This search aims to identify, among 10 crystals of space group Fmm2, one whose minimum optical phonon frequency equals 62.9 cm⁻¹ within 5.0 cm⁻¹. The minimum optical phonon frequency of each candidate is computed individually with PET-MAD-S 1.6 in UPET. The mean atomic mass is already known for each candidate and is listed in the following table.

| candidate | mean atomic mass (u) |
|---|---|
| TaNb7N8 | 59 |
| Cs2PtH3F3 | 58 |
| Na2HgSnTe2S2 | 86 |
| W4Mo3 | 146 |
| Ag2HgSnTe2S2 | 107 |
| ZrTa2MoSi2 | 101 |
| VWMoSi6 | 55 |
| NbWMoSi6 | 60 |
| Si3Sn | 51 |
| TaWMoSi6 | 70 |

Among crystals of space group Fmm2, earlier results indicate that a higher mean atomic mass mostly goes with a lower minimum optical phonon frequency. The search uses this as a guide. The search starts with TaWMoSi6, for which the calculation gives 138.8 cm⁻¹. As the value is too high, a candidate with a higher mean atomic mass is selected, namely Ag2HgSnTe2S2, with 107 u. Its result is 20.0 cm⁻¹. From the last two results, a straight line gives a mean atomic mass of about 94 u as the estimate for the target. The candidate closest to it among those remaining is ZrTa2MoSi2 (101 u), for which the calculation gives 118.9 cm⁻¹. After three runs, the search ends without a crystal at the target of 62.9 cm⁻¹. The results obtained and the search rule place the expected mean atomic mass between 101 u and 107 u, but no candidate that remains untested lies in that range. The nearest value was recorded for Ag2HgSnTe2S2, at 20.0 cm⁻¹.